Transverse speed of sound among crystals of three elements

Which of these 13 crystals of three elements has a transverse speed of sound of 4.38 km/s, within 0.09 km/s? Each candidate is calculated in turn, with MACE-MPA-0 in MACE 0.3.16. Known beforehand: the mean atomic mass of every candidate.

| candidate | mean atomic mass (u) |
|---|---|
| Nb2Mo4N3 (C2/m) | 68 |
| LaAlO3 (cubic perovskite) | 43 |
| VMn2Si (Heusler) | 47 |
| TaW5N6 (P3m1) | 99 |
| ZrCoP (half-Heusler) | 60 |
| CsV2P2 (I4/mmm) | 59 |
| ScCo4Si (P-6m2) | 51 |
| AlGa6Sb7 (Imm2) | 93 |
| YSc4N5 (I4/m) | 34 |
| AlGaW6 (Pm-3) | 150 |
| Ta3NbC4 (Pm-3m) | 85 |
| SrZrO3 (cubic perovskite) | 45 |
| Co3Ir2Ru (P3m1) | 110 |

For crystals of three elements, a higher mean atomic mass mostly goes with a lower transverse speed of sound. We use this to pick the next candidate. First candidate: ZrCoP, giving 3.06 km/s. Since the result is too low, the next candidate has a lower mean atomic mass. This is LaAlO3, with 43 u. Its result: 4.41 km/s. That is close enough to 4.38 km/s. This crystal is the answer.